### Matching a target density within a set of crystals of space group P-6m2

The search covers 8 crystals of space group P-6m2. Target: a density of 7.80 g/cm³, within 0.20 g/cm³. Each run is one PET-OMat-S calculation in UPET 0.3.1 for one candidate.

Each candidate has a known mean atomic mass, as follows:

| candidate | mean atomic mass (u) |
|---|---|
| WN2 | 70.62 |
| MgTaHg6 | 176.10 |
| Nb3CN2 | 53.12 |
| Sr2AgAuAs2 | 104.99 |
| AgSn2Bi2Sb | 147.50 |
| Ta4AlGeC2 | 105.93 |
| KSnAsCl2 | 60.73 |
| Cu3Ge | 65.82 |

In crystals of space group P-6m2, mean atomic mass and density mostly rise together: a higher mean atomic mass goes with a higher density. Earlier results show this, and we use it here. First candidate: WN2. Result: 12.07 g/cm³. This is too high. So the next crystal should have a lower mean atomic mass. We take Nb3CN2, with mean atomic mass 53.12 u. It gives 7.78 g/cm³. That matches the target. The search stops here.